**Searching over share of As replaced by P for a target band gap in Al3AgAs2Te2 (P-4m2)**

Our question: at what share of As replaced by P does the band gap of Al3AgAs2Te2 (P-4m2) reach 1.819 eV, within 0.020 eV? We answer it with HISS calculations in the unnamed plane-wave code. The crystal structures were relaxed beforehand, with HSE06. We can only run the calculation at a fixed set of settings. These are 0, 25, 50, 75 and 100 %.

The first run is at 75 %. It gives 1.545 eV. Too low. We need a second point to see which way the value moves. At 100 % it is 1.487 eV.

The last step went the wrong way. So we go to the other side, to 50 %. It gives 1.610 eV. The value improved but has not reached the target. We push on to 0 %. This gives 1.821 eV. This is within the tolerance, and the search ends. In total we made four runs.